**Target density of states near the Fermi level within a group of crystals of three elements**

Search over 8 crystals of three elements for a density of states near the Fermi level of 0.223 states/eV per atom, within 0.010 states/eV per atom. Method: RPBE+D3. Program: GPAW. One candidate per run. Structures were relaxed with PBE before these calculations.

The mean atomic mass of each candidate is already known:

```json
[
  {"candidate": "Ga2SbP", "structure": "R-3m", "mean atomic mass (u)": 73},
  {"candidate": "KLaSi4", "structure": "Pmmm", "mean atomic mass (u)": 48},
  {"candidate": "Na2AgSn", "structure": "P6_3/mmc", "mean atomic mass (u)": 68},
  {"candidate": "BaAu4Sb2", "structure": "R-3m", "mean atomic mass (u)": 167},
  {"candidate": "GaInBi2", "structure": "R3m", "mean atomic mass (u)": 151},
  {"candidate": "Na2InSn", "structure": "P6_3/mmc", "mean atomic mass (u)": 70},
  {"candidate": "BaAu4Bi2", "structure": "R-3m", "mean atomic mass (u)": 192},
  {"candidate": "BaAu4P2", "structure": "R-3m", "mean atomic mass (u)": 141}
]
```

For crystals of three elements, earlier results indicate that the density of states near the Fermi level is mostly lower where the mean atomic mass is higher. The search uses this to decide which candidate to try. Run 1 is KLaSi4. Its density of states near the Fermi level comes out as 0.464 states/eV per atom. Too high. Next is a crystal with a higher mean atomic mass, BaAu4P2 at 141 u. Result: 0.218 states/eV per atom. This crystal meets the target. Done.